The task is to determine the biaxial strain in the (0001) plane that brings the mean nearest-neighbour distance of ZnCdTe2 (R3m) to 2.662 Å, allowing a deviation of 0.002 Å. Each run is a bond-order calculation in LAMMPS 22 Jul 2025. Consider only -3, -2, -1 and 0 %, since runs at any other setting are not possible here.

At 0 %, the calculation yields 2.665 Å.

With the value too high, the next setting is chosen on the side indicated by the fact that stretching a crystal usually moves its atoms apart. This is -2 %, and the result is 2.649 Å.

The target lies between the results at -2 % and 0 %. The next run is therefore at -1 %, between them. It gives 2.657 Å.

Result. Between -1 % and 0 % there is no further setting, and the target 2.662 Å lies between their results. Neither is within the tolerance. The best available choice is 0 %, which gives 2.665 Å. Interpolating linearly, the target corresponds to about -0.4 %.